The target is a strain normal to the plane of −1.089 % for InGaZnO4 (R3m), with a tolerance of 0.200 %. We vary the biaxial strain in the (0001) plane and calculate each setting with SevenNet-l3i5 in SevenNet 0.13.0. Only the settings -2.4, -1.2, +1.2 and +2.4 % can be computed, and the search is restricted to these values.

A first run at +2.4 % yields −2.344 %. The result so far is too low, and a crystal that is stretched in a plane usually gets thinner across it. On that basis the search continues with +1.2 %, which returns −1.159 %. This is within the tolerance, so the search ends here.